It is asked at which strain along [100] under uniaxial stress the transverse strain of Ge7Sn (Amm2) reaches 0.299 %, within 0.060 %. The question is answered by calculations with GFN1-xTB in tblite. The settings open to calculation are restricted to -2, -1, +1 and +2 %.

A first calculation is made at −2 %, giving 0.593 %.

Because the current result is too high and a crystal that is stretched in one direction usually shrinks across it, the search proceeds to −1 %. The value found there is 0.297 %.

The deviation from the target of 0.299 % is within the tolerance, so the search stops here, after two runs in all.